Finding the share of Ga replaced by Al at which Ga2O3 (C2/m) reaches a target lattice parameter a

Calculations with PET-OMAD-S in UPET are used to determine the share of Ga replaced by Al at which the lattice parameter a of Ga2O3 (C2/m) equals 11.9484 Å, within a tolerance of 0.0200 Å. Each run must use one of the following settings: 0, 25, 50, 75 and 100 %.

Starting at 100 %, the value comes out as 11.8099 Å. An extreme setting was tried first. Its result falls short of the target, which leaves settings on one side only. Next: 50 %, with 12.1011 Å.

The last two runs suggest, by a linear estimate, a setting of about 76 %. The closest one available is 75 %, and it yields 11.9540 Å. Since this is within the tolerance, the search is complete.